Which of 14 films with (100) faces that contain silicon had a work function of 4.62 eV, within 0.04 eV? To find out, we calculated the work function of one candidate at a time, using PBEsol in GPAW.

We began by looking up the mean nearest-neighbour distance of each candidate, which earlier calculations had already provided. These values are collected here.

```
candidate        crystal structure                     film  mean nearest-neighbour distance (Å)
TaWSi4(100)                   C2/m                    4.0 Å                               2.5270
WMoSi4(100)                   Cmmm                    9.0 Å                               2.5300
WSiGe(100)                    Cmcm                    9.2 Å                               2.5405
Zr2TiTaSi4(100)                  –   7 Å, Ta at the surface                               2.4974
Si3GeC2(100)                 I-4m2                    6.5 Å                               1.9446
HfTiSi2(100)                     –   7 Å, Hf at the surface                               2.6645
W2MoSi6(100)                     –  12 Å, Si at the surface                               2.4988
TiSi(100)                        –   7 Å, Ti at the surface                               2.6191
ZrCo2Si2(100)               I4/mmm                    9.3 Å                               2.3347
LaRhSi3(100)                  I4mm                    6.4 Å                               2.5171
TiPtSi2(100)                Pmn2_1                    7.1 Å                               2.4577
SrScSi4(100)                 I-4m2                    8.4 Å                               2.5210
AlPt4Si3(100)                    –  11 Å, Al at the surface                               2.4136
NbWSi2Ge2(100)                C2/m                   12.2 Å                               2.6029
```

We used a trend seen in earlier results for films with (100) faces that contain silicon: those with a larger mean nearest-neighbour distance mostly had a smaller work function. This guided which candidate we picked.

As the first candidate we took NbWSi2Ge2(100). The result was 4.28 eV. The result was below the target. We therefore picked TiPtSi2(100), with a smaller mean nearest-neighbour distance of 2.4577 Å, and got 4.46 eV. The last two results defined a straight line, which met the target at a mean nearest-neighbour distance of about 2.3286 Å. We chose ZrCo2Si2(100) (2.3347 Å) as the closest match and obtained 4.60 eV. Its result fell within the tolerance of the target, and we ended the search after three runs.